We seek, among 9 crystals that contain chlorine, a crystal with a density of states near the Fermi level of 0.165 states/eV per atom to within 0.030 states/eV per atom. Each candidate is calculated in turn with r2SCAN+rVV10, using VASP. The crystal structures used here had been relaxed beforehand with PBE.

What is known in advance is the mean atomic mass of each candidate, set out below.

\begin{tabular}{lrr}
\hline
candidate & structure & mean atomic mass (u) \\
\hline
MgCuPCl & I-4m2 & 39 \\
Hg2BiCl & R3m & 161 \\
Ti4HCl & P2/m & 38 \\
CsCuCl3 & P6\_3/mmc & 61 \\
Cu2NCl & P-4m2 & 44 \\
Sc2MnS4Cl2 & I4/mmm & 38 \\
MgNiPCl & I-4m2 & 37 \\
V2Cl & C222 & 46 \\
Hg2AsCl & R3m & 128 \\
\hline
\end{tabular}

Earlier results for crystals that contain chlorine show that those with a higher mean atomic mass mostly have a lower density of states near the Fermi level. This guides the choice among the candidates. For the first candidate, MgNiPCl, the density of states near the Fermi level is found to be 0.776 states/eV per atom. Being too high, this points towards a higher mean atomic mass. The candidate Hg2AsCl, with a mean atomic mass of 128 u, gives 0.149 states/eV per atom. This meets the target 0.165 states/eV per atom within the tolerance, and the search among the crystals concludes after two runs.